The 10 candidates are crystals of space group P2/m that contain sulfur, and the aim is a Young's modulus of 198 GPa within 6 GPa. Calculations use PET-OMat-S in UPET 0.3.1, one candidate per run.

The candidates and their mean nearest-neighbour distance, taken from earlier calculations:

| candidate | mean nearest-neighbour distance (Å) |
|---|---|
| CrMoC2S2 | 2.059 |
| Pb6TeSe2S3 | 3.069 |
| VPdTe2S2 | 2.481 |
| MgReS4 | 2.353 |
| NaCrTeS4 | 2.531 |
| Ge3SeS2 | 2.743 |
| FeReS4 | 2.274 |
| NaNbCrS4 | 2.488 |
| Li2HfNiS4 | 2.402 |
| TiPdTe2S2 | 2.535 |

Earlier results for crystals of space group P2/m that contain sulfur show that those with a larger mean nearest-neighbour distance mostly have a lower Young's modulus. This was used to guide the choice.

The search starts with NaCrTeS4, for which a Young's modulus of 47 GPa is obtained. Below target, so the next candidate has a smaller mean nearest-neighbour distance: CrMoC2S2 at 2.059 Å, giving 201 GPa. The target of 198 GPa is met by this crystal. The search is complete after two runs.